This section searches 10 crystals of three elements for an effective hole mass of 1.56 mₑ, with a tolerance of 0.05 mₑ. The effective hole mass of each candidate is computed in turn with VASP 6.6.1 at the r2SCAN level. Earlier calculations provide the band gap for all candidates, as listed below.

| candidate | structure | band gap (eV) |
|---|---|---|
| ScGa5N6 | R3 | 2.6 |
| SiSn3O8 | Cmmm | 2.1 |
| Al2GaP3 | Imm2 | 1.9 |
| Ga3AsP2 | Imm2 | 1.7 |
| TiSnCl6 | Fm-3m | 1.7 |
| MgCdO2 | I-42d | 1.7 |
| Mg4Zn3O7 | C2/m | 2.9 |
| Y3Si6N11 | P4bm | 3.5 |
| NaMnBi | P4/nmm | 0.8 |
| Mg2SnF6 | P-62m | 4.4 |

The choice was guided by earlier results for crystals of three elements, in which a larger band gap mostly comes with a larger effective hole mass.

For the first candidate, NaMnBi, the result is 0.25 mₑ. Because the result is too low, ScGa5N6 is calculated next, as its band gap of 2.6 eV is larger. It gives 0.57 mₑ. The value is below the target, and Y3Si6N11, with a larger band gap of 3.5 eV, is tried next. It gives 1.55 mₑ. With this result the search is complete: this crystal is the one required.